Selecting a crystal by minimum optical phonon frequency from crystals that contain indium

A minimum optical phonon frequency of 90.76 cm⁻¹, within 2.00 cm⁻¹, is the target for a search among 10 crystals that contain indium. The calculations use PET-OMAD-S in UPET 0.3.1, one candidate after another. The following table lists the bulk modulus for every candidate, taken from earlier calculations.

| candidate | structure | bulk modulus (GPa) |
|---|---|---|
| ZrHfIn | Ima2 | 103.32 |
| AlIn4As5 | I-4m2 | 54.95 |
| YScIn2N4 | Pm | 173.90 |
| Al7InAs3P5 | Cm | 74.40 |
| In2B2Sb3P | P3m1 | 65.25 |
| In4Sb3P | P-43m | 47.17 |
| Al4In3Sb4As3 | R3m | 51.10 |
| ScInN2 | Pna2_1 | 136.80 |
| Ga3InSb3As | R3m | 49.14 |
| Al3In2As3P2 | R3m | 66.52 |

Earlier results for crystals that contain indium show that those with a higher bulk modulus mostly have a higher minimum optical phonon frequency. This guides the choice among the candidates. First comes Ga3InSb3As. Its minimum optical phonon frequency is 46.48 cm⁻¹. Too low, so the search moves to a higher bulk modulus. The choice is ScInN2, with 136.80 GPa, which gives 91.09 cm⁻¹. This is the crystal that was looked for, and the search stops here.